# Screening crystals that contain zinc for a target formation energy

Which of 13 crystals that contain zinc reaches a formation energy of −0.85 eV/atom, within 0.07 eV/atom? MACE-MPA-0+D3(BJ) calculations in MACE 0.3.16 test one candidate at a time.

The volume per atom of every candidate is known from earlier calculations and listed below.

```
candidate,volume per atom (Å³)
ZnSn3O4 (Pmm2),17.985
Mg2Zn4Se5S (P3m1),23.362
Mg2Zn3HgS6 (P3m1),21.484
Zn3Be2O5 (Imm2),9.689
Mg3ZnGe2O8 (P-3m1),11.137
MgZnO2 (Pmc2_1),11.959
Sr3Nb2ZnO9 (P-3m1),13.190
ZnCdSn2O4 (Imm2),16.967
Zn5Te3Se2 (Cm),26.075
Zn3Pb5O8 (P4mm),18.233
Zn3CdO4 (Amm2),13.819
MgZnS2 (P-4m2),20.887
ZnBeHgTe3 (Cm),28.137
```

Since a larger volume per atom has mostly meant a higher formation energy for crystals that contain zinc in earlier results, the next candidate is picked by its volume per atom. Starting with Zn3CdO4, the calculated formation energy is −1.41 eV/atom. To go up, the next choice is Zn3Pb5O8, whose volume per atom of 18.233 Å³ is larger. It gives −1.22 eV/atom. A straight line through the two latest results reaches the target at a volume per atom of about 26.829 Å³. Next is Zn5Te3Se2, the closest left at 26.075 Å³, giving −0.49 eV/atom. A straight line through the last two results puts the target at a volume per atom of about 22.208 Å³. Of those left, Mg2Zn3HgS6 comes nearest (21.484 Å³) and gives −0.95 eV/atom. The linear estimate from the last two results is a volume per atom of about 22.482 Å³. The closest remaining candidate is Mg2Zn4Se5S, at 23.362 Å³: −0.88 eV/atom. This is the crystal that was wanted, and the search ends.